For Sr2HfTiO6 (P4/mmm), we look for the pressure that brings the band gap to 2.491 eV, allowing a tolerance of 0.007 eV. Each run is a calculation with PBEsol in CP2K 2026.2. The calculations are limited to a fixed set of settings, namely 0, 3, 6 and 12 GPa, and no values in between are available.

A first run at 0 GPa yields 2.453 eV. The first run used a setting at one end of the available range, and its value came out too low. Only settings on one side remain, so the next run uses 3 GPa. It gives 2.490 eV. This result is within the tolerance, so the search is finished.